The aim is to find the strain along [010] under uniaxial stress at which AlIn5As6 (Cm) has a mean nearest-neighbour distance of 2.5883 Å, to within 0.0004 Å. The runs use MACE-MPA-0 in MACE. We can only run the calculations at -3, -2, -1 and 0 %.

The search opens with a run at -3 %, which gives 2.5854 Å. The value so far is too low. Since stretching a crystal usually moves its atoms apart, we move to -1 %, which gives 2.5913 Å. The linear estimate from the last two runs puts the target near -2.0 %. We run at -2 %, the closest setting available, and get 2.5883 Å. The result matches the target within the tolerance, so we stop here.